### Dependence of the maximum zone-centre phonon frequency without LO shift of Zn2CdHgS4 (P3m1) on biaxial strain in the (10-10) plane

A target maximum zone-centre phonon frequency without LO shift of 317.47 cm⁻¹ for Zn2CdHgS4 (P3m1), within 0.80 cm⁻¹, is approached by varying the biaxial strain in the (10-10) plane, with each run computed using SevenNet-l3i5+D3(BJ) in SevenNet. The accessible settings were limited to -1, 0, +1 and +2 %, and no intermediate values were considered.

An initial run at 0 % yields 328.97 cm⁻¹. Being too high, this value is followed by a second run at +2 %, which is needed to determine the direction of change and gives 316.99 cm⁻¹.

This result is within the tolerance, so the search was concluded. If the runs are interpolated, exactly 317.47 cm⁻¹ is reached at about +1.92 %.